There are 13 crystals with the rock-salt structure to choose from, and the target is a minimum direct gap of 6.33 eV, within 0.10 eV. Each candidate gets its own HSE06@PBE calculation in GPAW. Structural relaxation was done beforehand, with PBE. Already on hand for all candidates is the mean atomic mass, given below.

```
candidate	mean atomic mass (u)
KCl	37.3
AlN	20.5
KI	83.0
NaI	74.9
LiBr	43.4
YN	51.5
LiH	4.0
LiF	13.0
BaS	84.7
MgSe	51.6
CaSe	59.5
TlCl	119.9
LiI	66.9
```

Previous results offer a hint for crystals with the rock-salt structure: where the mean atomic mass is higher, the minimum direct gap is mostly smaller. To begin, CaSe is calculated. Its minimum direct gap is 4.17 eV. Below the target, then. Next in line is AlN, chosen for its lower mean atomic mass of 20.5 u, and it gives 6.83 eV. The last two points suggest, along a straight line, a mean atomic mass near 27.8 u. Among those left, KCl is closest at 37.3 u, and its result is 6.33 eV. This crystal fits, and the search ends here.